Calculations with r2SCAN+D3(BJ) in VASP 6.6.1 are used to find which of 12 point defects in crystals that contain molybdenum has a change in volume per atom of -0.7 % to within 0.1 %, treating one candidate at a time.

For each candidate, the distance to the site's neighbours has already been calculated. The values are as follows.

| candidate | crystal structure | defect | mean distance to neighbours (Å) |
|---|---|---|---|
| WMoTe2Se2 | P3m1 | Nb-doped, cell of 24 atoms | 2.662 |
| WMoTe4 | Pmn2_1 | 12.5% As | 2.642 |
| Mo4TeSe4S3 | Pm | P-doped, cell of 24 atoms | 2.406 |
| TaMoSe4 | P-3m1 | I-doped, cell of 36 atoms | 2.812 |
| NbW2MoSe8 | Pmm2 | S-doped, cell of 24 atoms | 2.416 |
| WMo3Se3S5 | Pm | Cl-doped, cell of 24 atoms | 2.533 |
| WMo3Se2S6 | Cm | Bi-doped, cell of 24 atoms | 2.654 |
| MoTeSe | R3m | P-doped, cell of 48 atoms | 2.411 |
| W3MoSe6S2 | P3m1 | 25% Br | 2.694 |
| TaMoS4 | P-6m2 | Cl-doped, cell of 24 atoms | 2.498 |
| ReMo3S8 | Pmm2 | 6.25% As | 2.538 |
| Mo4Se5S3 | P3m1 | W-doped, cell of 36 atoms | 2.466 |

Earlier results show a trend for point defects in crystals that contain molybdenum: those with a larger distance to the site's neighbours mostly have a larger change in volume per atom. Candidates are chosen with this in mind.

For P-doped Mo4TeSe4S3, the first candidate, the result is -1.4 %.

This is below the target, so a crystal with a larger distance to the site's neighbours is taken next. The choice is W-doped Mo4Se5S3, whose distance to the site's neighbours is 2.466 Å, and it gives 0.0 %.

From the last two results, a straight line gives a distance to the site's neighbours of about 2.436 Å as the estimate for the target. The candidate closest to it among those remaining is S-doped NbW2MoSe8 (2.416 Å), for which the calculation gives -0.7 %.

With this result inside the tolerance, the search identifies this crystal as the one sought.